Calculations with PBEsol in GPAW with local orbitals were used to find the thickness of a hydrogen-capped film with (110) faces at which SiGe (zinc blende) attains a band gap of 0.853 eV, within 0.040 eV. Before the present calculations, all structures had been relaxed using r2SCAN. Calculations can be performed only at the following settings: 3.9, 7.8, 11.7 and 15.7 Å.

Initially, a value of 0.977 eV was obtained at 11.7 Å.

As the value was too high and the direction of change was not yet known, a second run was made at 7.8 Å. It gave 1.240 eV.

The change moved away from the target. A run at 15.7 Å, on the opposite side, gave 0.868 eV.

The value agrees with the target of 0.853 eV within the tolerance, and the search was therefore stopped after three runs.